We searched among 11 films with (010) faces for one with an ionisation energy of 5.1 eV, within 0.1 eV, calculating the ionisation energy with HSE06 in VASP 6.6.1 for one candidate at a time. All calculations were performed on structures that had previously been relaxed with PBE.

Earlier calculations provide the band gap for each candidate, and these values are collected in the following table.

```
candidate       crystal structure                   film  band gap (eV)
CuSbS2(010)                  Pnma                  9.6 Å          1.475
Ge3TeSeS(010)                  Cm                  4.0 Å          1.631
Ga3SbP2(010)                 Imm2                 12.2 Å          1.135
Al2GaAs2P(010)               Imm2                 12.0 Å          1.779
SiO2(010)                       –  9 Å, O at the surface          3.230
ScAlGaN3(010)                Imm2                  6.6 Å          3.040
Si4SO7(010)                     –  9 Å, S at the surface          2.222
KCdCl3(010)                  Pnma                  4.1 Å          5.625
P2Te3(010)                   Pnma                  5.8 Å          0.610
SnS(010)                     Pnma                  8.0 Å          1.613
Sn2Pb3S5(010)                C2/m                  8.4 Å          1.693
```

The choice of candidates was guided by earlier results for films with (010) faces, in which a larger band gap mostly goes together with a higher ionisation energy.

The initial calculation, for CuSbS2(010), gives 5.7 eV. This is above the target, so we turned to a crystal with a smaller band gap, namely P2Te3(010) (0.610 eV), which gives 5.1 eV. With agreement within the tolerance, this crystal is the one sought, found after two runs.